Which biaxial strain in its plane gives NbIBrO (single layer) the wanted mean nearest-neighbour distance

I looked for the biaxial strain in its plane that brings the mean nearest-neighbour distance of NbIBrO (single layer) to 2.3112 Å, within 0.0009 Å, using MACE-MPA-0 in MACE and trying one setting after another. The settings open to us are -0.75, 0, +0.75 and +1.5 %, and no other values can be run.

At −0.75 %, the first calculation came out at 2.3261 Å. With the first run at the very end of the range and its value too high, there was just one direction left to go. +0.75 % came next and gave 2.3118 Å. Since this lies within the tolerance, the search was complete after two runs.